For GeO2 (P3_121), the question is which share of Ge replaced by Ti gives a volume per atom of 15.22 Å³, within 0.40 Å³. Calculations with MACE-MPA-0, run in MACE, are used to answer it. For this question, results exist at 0, 33.3, 66.7 and 100 % only.

The first run, at 0 %, gives 14.36 Å³. Run one used an extreme setting and fell short of the target. With only one direction left to try, 33.3 % came next and gave 16.33 Å³. No available setting meets the target. Of the neighbouring settings 0 % and 33.3 %, whose results bracket 15.22 Å³, neither is close enough, and 0 % comes nearest with 14.36 Å³. Linear interpolation between them puts the target at about 15 %.